For RbBSe3 (P2_1/c), the share of Se replaced by S is changed until the formation energy comes to -0.60 eV/atom, within 0.01 eV/atom. Method: PBEsol. Program: GPAW 26.7.0. Runs are available only at 0, 25, 58.3, 83.3 and 100 %.

The first run is at 100 %. It gives -0.77 eV/atom. The first run sat at an extreme setting and came out too low. That leaves settings on one side only. 58.3 % is next. It gives -0.68 eV/atom.

The last two runs, joined by a straight line, point to about 21 %. The closest available setting is 25 %, which gives -0.60 eV/atom. This is within the tolerance. The search ends.

Each run from the text above is listed here in the order it was done.

| share replaced (%) | formation energy (eV/atom) |
|---|---|
| 100 | -0.77 |
| 58.3 | -0.68 |
| 25 | -0.60 |